We search for the pressure that brings the lattice parameter b of BaHfTi2O7 (Imma) to 7.289 Å, allowing 0.008 Å, using MACE-MPA-0 in MACE. Runs are possible only at 0, 4, 8, 12 and 16 GPa, so the answer is limited to these settings.

At 0 GPa, the first result is 7.458 Å. Setting 4 GPa is tried next and gives 7.409 Å. The choice follows from the last result being too high, since pressure usually shortens the lattice parameters. From the last two runs, a linear estimate gives 13.8 GPa. At 12 GPa, the closest available setting, the result is 7.325 Å. A linear estimate from the last two runs puts the target near 15.4 GPa. We run at 16 GPa, the closest available setting, and obtain 7.289 Å. The result is close enough to 7.289 Å, and no further runs are needed.